Search for a target formation energy in a set of crystals of space group Cmmm that contain gold

Among 11 crystals of space group Cmmm that contain gold, a crystal with a formation energy of -0.290 eV/atom, within 0.030 eV/atom, is sought. The candidates are calculated individually with PBEsol in Quantum ESPRESSO 7.5. For all candidates, the mean atomic mass is available in advance, as follows.

| candidate | mean atomic mass (u) |
|---|---|
| Zr2InNiAu | 110.59 |
| Mn3Zn4Au | 77.91 |
| InAu3 | 176.43 |
| AlAu | 111.98 |
| AuPt3 | 195.55 |
| MnAu5 | 173.30 |
| AlAuF4 | 49.99 |
| Na4Au3 | 97.55 |
| Mn3AuPd2 | 95.77 |
| Au7Pd | 185.65 |
| TiAuPd | 117.09 |

Among crystals of space group Cmmm that contain gold, a higher mean atomic mass has in earlier results mostly gone together with a higher formation energy. The search makes use of this tendency.

The search starts with Au7Pd, and the result is -0.035 eV/atom.

The last value being too high, MnAu5 follows, with a lower mean atomic mass of 173.30 u. It returns -0.028 eV/atom.

Against expectation, MnAu5 gives a value further from the target. Mean atomic mass evidently does not decide the outcome alone, and the search proceeds. Being too high, the last result points to a lower mean atomic mass. AlAu, with 111.98 u, is calculated next and gives -0.308 eV/atom.

This is the crystal that was sought, and the search ends here.